### Pressure as a control parameter for the minimum direct gap of LiNbO3 (R3c)

For LiNbO3 (R3c), we look for the pressure that gives a minimum direct gap of 3.63 eV, accepting a deviation of 0.01 eV. The runs are done with SIESTA at the AM05 level. All structures come from a preceding relaxation carried out with PBEsol. No settings other than 0, 4, 8 and 16 GPa can be used for a run.

The starting point is 4 GPa, with a result of 3.49 eV. The value is below the target. A single run does not show the direction, so we try 8 GPa next and obtain 3.58 eV. Right direction, not far enough. A run at 16 GPa gives 3.63 eV. That is close enough to the target, and no further run is needed.